The task is to find the biaxial strain in the (0001) plane at which Ga3SbAs2 (P3m1) has a mean nearest-neighbour distance of 2.492 Å, to within 0.001 Å. The calculations use PET-MAD-S 1.6 in UPET. We can only run the calculation at the following settings: -2, -1, 0, +1 and +2 %.

The first run, at 0 %, gives 2.484 Å. So far the result is too low. We know that stretching a crystal usually moves its atoms apart, and this tells us which side to move to. The next setting is +1 %, and it gives 2.490 Å. The last step went the right way but not far enough, so we go further, to +2 %. This gives 2.496 Å. The settings +1 % and +2 % are neighbours, and 2.492 Å lies between their results. Since neither is close enough, we report +1 % as the nearest, with 2.490 Å. A straight line between the two results would give 2.492 Å at about +1.3 %.